The task is to find the biaxial strain in the (010) plane at which the band gap of Hf2SiSnO8 (P-1) reaches 2.935 eV, within 0.008 eV. Each run is a PBE calculation in SIESTA. These calculations start from structures relaxed with another method, PBEsol. Only the settings -1, -0.5, 0, +0.5 and +1 % are supported for runs.

Starting at -1 %, the run returns 3.019 eV. With the first run at an end of the range and its value too high, only one direction is left to explore. The workflow continues with -0.5 %: 2.980 eV.

From the last two runs, a linear estimate places the target at about +0.08 %. At 0 %, the nearest setting available, the result is 2.939 eV. That lies within the tolerance, which ends the search.